The biaxial strain in the (111) plane required for the in-plane stress of CaS (rock salt) to reach -1.01 GPa, within a tolerance of 0.20 GPa, is located by a series of LDA runs in VASP. No settings other than -1.6, -0.8, +0.8 and +1.6 % were available for the calculations.

At -1.6 %, a value of -2.09 GPa is obtained.

The value obtained so far was too low. Since more stretching needs more tensile stress, the search was moved to +0.8 %, where 0.99 GPa was obtained.

A straight line through the last two runs reaches the target at about -0.76 %. The nearest available setting, -0.8 %, gives -1.02 GPa.

With this value, the target of -1.01 GPa is reached within the tolerance after three runs, and the search was stopped.

The calculations described above are collected below, ordered as they were performed.

```
strain (%)  in-plane stress (GPa)
-1.6                        -2.09
0.8                          0.99
-0.8                        -1.02
```